Reaching a set lattice parameter b in Si2CO6 (C2) by changing the pressure

For Si2CO6 (C2), which pressure brings the lattice parameter b to 4.797 Å, within 0.010 Å? We calculate it with PBEsol, using VASP 6.6.1. Any run has to use one of 0, 2.5, 5 and 10 GPa. Settings in between are not available.

Starting from 0 GPa, we obtain 4.842 Å. The current value is too high, and pressure usually shortens the lattice parameters. So the next run uses 2.5 GPa. The result is 4.793 Å. 2.5 GPa gives 4.793 Å, which is within range of 4.797 Å. We are done after two runs.